## A screen of crystals of space group P4/mmm that contain rhodium for a target elastic constant C13

The question is which of 9 crystals of space group P4/mmm that contain rhodium has an elastic constant C13 of 135 GPa, within 2 GPa. The elastic constant C13 is calculated for one candidate at a time with PET-OMAD-S in UPET.

The formation energy of every candidate is known from earlier calculations. It is listed below.

| candidate | formation energy (eV/atom) |
|---|---|
| AlCuRh2 | −0.516 |
| RhRe | −0.076 |
| AlRh2Mo | −0.609 |
| TaNbRh6 | −0.588 |
| AlRh2W | −0.598 |
| Al2CuRh | −0.661 |
| Ti2Al2RhRu3 | −0.776 |
| NbRh | −0.420 |
| Al2PtRh | −1.016 |

For crystals of space group P4/mmm that contain rhodium, the formation energy and the elastic constant C13 tend to rise together. A higher formation energy usually means a higher elastic constant C13. The search uses this pattern.

First, Ti2Al2RhRu3 is calculated. It gives 123 GPa.

The value is too low. The search moves to a higher formation energy. For Al2CuRh, with −0.661 eV/atom, the result is 136 GPa.

This crystal is the one that was looked for.